The density of ZrSnPb2O6 (Pmm2) as a function of strain along [100] under uniaxial stress

Using SevenNet-0 in SevenNet, we look for the strain along [100] under uniaxial stress at which ZrSnPb2O6 (Pmm2) reaches a density of 8.09 g/cm³, allowing a deviation of 0.01 g/cm³. Runs exist for -1.5, -0.75, 0, +0.75 and +1.5 % and for no other settings, so the question has to be answered on this grid.

The first run, at -1.5 %, gives 8.18 g/cm³.

As stretching a crystal usually lowers its density, and the present value is too high, the search moves towards 0 %. With this setting we obtain 8.12 g/cm³.

A straight line through the last two runs reaches the target at about +0.75 %. The nearest setting available is +0.75 %, which gives 8.09 g/cm³.

This agrees with the target within the tolerance, which concludes the search.